## Density across crystals that contain mercury: finding a crystal with a set value

Among 10 crystals that contain mercury, we search for one with a density of 7.91 g/cm³ within 0.10 g/cm³, calculating each candidate separately with PBEsol in VASP. The table gives the known mean atomic mass of the candidates.

| candidate | structure | mean atomic mass (u) |
|---|---|---|
| HgPb4Te5 | C2/m | 166.7 |
| Zn2CdHgTe4 | I-4 | 119.3 |
| CdHgSeO | P3m1 | 102.0 |
| NaHgBr3 | cubic perovskite | 92.7 |
| MgZn4Hg3S8 | R3m | 71.5 |
| Hg7Se2S5 | R3m | 123.0 |
| CdHgO2 | P3m1 | 86.2 |
| Zn5HgTe6 | Cm | 107.8 |
| HgTe | zinc blende | 164.1 |
| CdHg4Te4S | Cm | 145.7 |

Among crystals that contain mercury, earlier results show that the density is mostly higher where the mean atomic mass is higher. This rule guides the search. The first candidate is CdHg4Te4S, whose density comes out as 7.44 g/cm³. Too low, then. Next is HgTe, whose mean atomic mass of 164.1 u is higher, and it yields 7.87 g/cm³. That result matches the target of 7.91 g/cm³, and the search stops after two runs.